### Screening crystals of four elements by effective hole mass

Here the search runs over crystals, not settings: 8 crystals of four elements, each calculated in turn with LDA in GPAW with local orbitals, until one has an effective hole mass of 1.34 mₑ within 0.01 mₑ. The structures used here come from an earlier relaxation with PBEsol, a different method. Here is the minimum direct gap of each candidate, as found in earlier calculations.

```
candidate    structure  minimum direct gap (eV)
MgCdSeS            R3m                    1.443
CaGaInTe4          I-4                    0.767
MgGaInTe4          I-4                    1.080
MgBeCd2Se4        Pmm2                    1.246
Li5PS4Cl2         Amm2                    2.690
AlGaAsP           P3m1                    1.142
MgAg2SiTe4         I-4                    0.692
Al3Ga2InSb6         Pm                    0.458
```

Earlier results for crystals of four elements show that those with a larger minimum direct gap mostly have a larger effective hole mass. We use this to guide the choice. Candidate one is Al3Ga2InSb6, and its effective hole mass is 0.08 mₑ. That is too low, so the next crystal should have a larger minimum direct gap: Li5PS4Cl2, with 2.690 eV. It gives 1.34 mₑ. That is close enough to the target of 1.34 mₑ, so this crystal is the answer.